We look for a crystal among 10 crystals of space group P3m1 whose maximum zone-centre phonon frequency without LO shift is 317.73 cm⁻¹, to within 30.00 cm⁻¹. Each candidate is calculated in turn with PET-OMat-S, using UPET 0.3.1.

The mean atomic mass of each candidate is already known and is listed in the following table.

| candidate | mean atomic mass (u) |
|---|---|
| Ta2Mo3CN4 | 71.78 |
| MgSiN2 | 20.10 |
| MgCd2AsP | 71.00 |
| In4Sb3P | 106.94 |
| Al6Pt3Ir | 93.94 |
| GaTlBi2 | 173.02 |
| Si7PbC8 | 31.24 |
| Si3Sn2C5 | 38.17 |
| Al6SbN5 | 29.47 |
| Ga2InB3N6 | 30.89 |

Among crystals of space group P3m1, a higher mean atomic mass has mostly gone together with a lower maximum zone-centre phonon frequency without LO shift in earlier results. The search uses this as a guide.

1. The first candidate is Ta2Mo3CN4, and its maximum zone-centre phonon frequency without LO shift comes out as 695.88 cm⁻¹.
2. The result lies above the target. We therefore move to a higher mean atomic mass and calculate In4Sb3P (106.94 u), which yields 275.01 cm⁻¹.
3. Following a straight line through the last two results, the target should lie near a mean atomic mass of 103.37 u. The closest remaining candidate, Al6Pt3Ir at 93.94 u, gives 354.70 cm⁻¹.

The search was stopped after three runs. Its rule, together with the values obtained, points to a mean atomic mass somewhere between 93.94 u and 106.94 u, and no untried candidate lies there. The closest result was the one for Al6Pt3Ir, which gave 354.70 cm⁻¹.